The target is a band gap of 1.640 eV for Li3As (Fm-3m), within 0.020 eV. To find the thickness of a film with (110) faces that gives it, runs with HSE03 in VASP 6.6.1 were made. Geometries come from an earlier relaxation with PBE. Runs are restricted to 6.5, 10.8, 15.2 and 19.5 Å, and no intermediate settings can be computed.

At 6.5 Å, the first run gives 1.154 eV.

Because the opening run already used the outermost setting and came out too low, the search could move in one direction only. The next run used 15.2 Å, with the result 1.588 eV.

Since the last step did not go far enough, 19.5 Å is tried next, giving 1.639 eV.

This lies within the tolerance, and the search ends here.